### Finding the strain along [010] under uniaxial stress that gives Zn5Hg3S8 (Pm) the wanted minimum direct gap

Question: at which strain along [010] under uniaxial stress does Zn5Hg3S8 (Pm) reach a minimum direct gap of 1.200 eV, to within 0.004 eV? The answer comes from PBE calculations run in SIESTA 5.4.2. The crystal structures were relaxed with LDA before these calculations. We only have calculations at 0, +1, +2 and +3 %, so those are the settings to choose from.

Starting at 0 %, we get 1.117 eV. At the end of the range, the first run gave a value that is too low. That leaves settings on one side only. Next is +2 %, which gives 1.177 eV. The last two points, joined by a straight line, hit the target at about +2.8 %. At +3 %, the nearest setting on offer, the result is 1.202 eV. This lands within the tolerance around the target of 1.200 eV, so no further runs are needed.

All runs mentioned so far are collected below, in the order they were carried out.

| strain (%) | minimum direct gap (eV) |
|---|---|
| 0 | 1.117 |
| 2 | 1.177 |
| 3 | 1.202 |